Matching a target band gap among crystals that contain nitrogen

Among 10 crystals that contain nitrogen, one with a band gap of 1.30 eV, within 0.09 eV, was sought. Candidates were calculated one after another with r2SCAN, using VASP. The crystal structures had been relaxed with PBEsol before these calculations. The mean atomic mass was already known for each candidate and is listed below.

```json
[
  {"candidate": "Hf2CrN3 (Immm)", "mean atomic mass (u)": 75.2},
  {"candidate": "YScGaN3 (Cm)", "mean atomic mass (u)": 40.9},
  {"candidate": "Pb2NCl (P-4m2)", "mean atomic mass (u)": 116.0},
  {"candidate": "ScGa2InB4N8 (C2)", "mean atomic mass (u)": 28.4},
  {"candidate": "ZnGeN2 (R-3m)", "mean atomic mass (u)": 41.5},
  {"candidate": "Zr2TaNb2N5 (R3m)", "mean atomic mass (u)": 61.9},
  {"candidate": "V3Ga3N8 (Pm)", "mean atomic mass (u)": 33.9},
  {"candidate": "Zr5CrN6 (Pmmm)", "mean atomic mass (u)": 49.3},
  {"candidate": "ScAlN2 (P2/m)", "mean atomic mass (u)": 25.0},
  {"candidate": "RuAsN (Pmn2_1)", "mean atomic mass (u)": 63.3}
]
```

In earlier results for crystals that contain nitrogen, those with a higher mean atomic mass tended to have a smaller band gap. Candidates were chosen with this in mind.

The first candidate was YScGaN3, whose band gap came out as 2.17 eV. Since the value exceeded the target, the next candidate was RuAsN, with a higher mean atomic mass of 63.3 u. Its result was 0.00 eV. A linear estimate from the last two results placed the target near a mean atomic mass of 49.9 u. The closest candidate left was Zr5CrN6, with 49.3 u, which gave 0.00 eV. To raise the value, ZnGeN2 was calculated next, its mean atomic mass being 41.5 u and thus lower. The result was 1.25 eV. The search ended here, since this was the crystal that had been sought.